### Screening crystals of space group C2 that contain germanium for a given band gap

Which of 12 crystals of space group C2 that contain germanium has a band gap of 0.555 eV, within 0.070 eV? To answer this, candidates are calculated one after another using PBE in GPAW 26.7.0. The candidates and their mean nearest-neighbour distance, as obtained in earlier calculations, are tabulated below.

```
candidate   mean nearest-neighbour distance (Å)
Si5Ge6Pb                                   2.45
Zn2Ge2As3P                                 2.42
Ti2SiGe3                                   2.62
Si9Ge5                                     2.40
SiGeSn2S8                                  2.23
CdGe2SnO7                                  1.85
HfTaSi2Ge2                                 2.64
Si3Ge                                      2.37
TiTaSi2Ge2                                 2.60
Zn2GeP2Br2                                 2.38
ZrTaSi2Ge2                                 2.65
MgGeSn2N4                                  2.04
```

In earlier work on crystals of space group C2 that contain germanium, those with a larger mean nearest-neighbour distance were mostly found to have a smaller band gap. Candidates are picked with this in mind. Starting with SiGeSn2S8 gives a band gap of 1.650 eV. This is too high, so a crystal with a larger mean nearest-neighbour distance comes next: ZrTaSi2Ge2, whose mean nearest-neighbour distance is 2.65 Å. It gives 0.000 eV. Drawing a straight line through the two latest results gives a mean nearest-neighbour distance of about 2.51 Å. Si5Ge6Pb, with 2.45 Å, is the nearest of those remaining and gives 0.283 eV. With the value below the target, a candidate with a smaller mean nearest-neighbour distance is needed, and Zn2GeP2Br2 (2.38 Å) gives 0.600 eV. This crystal is therefore the one being looked for.